The task is to find a crystal among 8 crystals of space group Pmm2 that contain platinum whose longitudinal speed of sound is 4.82 km/s. A deviation of 0.04 km/s is allowed. We calculate one candidate after another with EAM in LAMMPS.

We already have the mean atomic mass of each candidate. The table shows these values.

| candidate | mean atomic mass (u) |
|---|---|
| CuPtMo2 | 112.63 |
| Fe3Co4Pd4Pt | 85.34 |
| Cu4Ag3Pt | 96.61 |
| FeCo2Pt | 92.20 |
| Fe2Ni5Pt | 75.03 |
| Fe2Ni3Pd2Pt | 86.96 |
| Fe2Co2Ni3Pt | 75.09 |
| Fe2Ni2PdPt3 | 115.09 |

Among crystals of space group Pmm2 that contain platinum, a higher mean atomic mass mostly goes with a lower longitudinal speed of sound. This is known from earlier results. It guides the choice of candidates.

The first calculation is for Fe2Ni2PdPt3. It gives 4.31 km/s. Too low. We move to a lower mean atomic mass and choose Cu4Ag3Pt (96.61 u). The result is 3.89 km/s. Against the rule of thumb, Cu4Ag3Pt moved the result away from the target. So the mean atomic mass does not explain everything. The search continues. We are below the target. Next is Fe2Ni5Pt, with a lower mean atomic mass of 75.03 u. Its result is 4.85 km/s. This is the crystal we were looking for. The search stops here.